The question was which biaxial strain in the (001) plane gave NaBH8O7 (P-1) a minimum direct gap of 4.013 eV, within 0.004 eV. It was answered with calculations using PBE+D3(BJ) in GPAW. Calculations could be carried out only at -2, -1, 0, +1 and +2 %.

A first calculation was made at 0 %. The result was 4.054 eV. The value was above the target. Since one run gave no direction, a second run followed at −1 %, giving 4.076 eV. The last two runs, joined by a straight line, pointed to about +1.9 %. At +2 %, the closest available setting, the result was 4.015 eV. The tolerance was met at this point, and the search ended.